The task is to find the share of Ag replaced by Cu at which AgBr (zinc blende) has a lattice parameter a of 5.889 Å, within 0.030 Å. The calculations use PBE in VASP 6.6.1. Results can be obtained at 0, 25, 75 and 100 % only.

The first run, at 0 %, gives 6.310 Å. At the extreme setting of the first run, the value is too high. This leaves settings on one side only. The search moves to 75 %. It gives 5.869 Å. This is within the tolerance. The search ends. Interpolation between the runs puts exactly 5.889 Å at about 71.6 %.